The goal is the share of Ge replaced by C that brings the lattice parameter a of Ge (P6_3/mmc) to 3.5754 Å, within 0.0700 Å. We calculate with r2SCAN in VASP. For this question, the data set offers runs at 0, 25, 62.5, 87.5 and 100 % and nowhere else.

A first run at 62.5 % returns 3.0752 Å. That is too low, and one run does not show which way to go, so a second run follows at 100 %. It gives 2.5054 Å. From a linear estimate through the last two points, the target lies near 30 %. We take 25 %, the nearest setting, and get 3.6053 Å. That matches the target of 3.5754 Å within the tolerance, and the search ends after three runs.

The following table records all runs from this section in the order they ran.

```
share replaced (%)   a (Å)
62.5                3.0752
100                 2.5054
25                  3.6053
```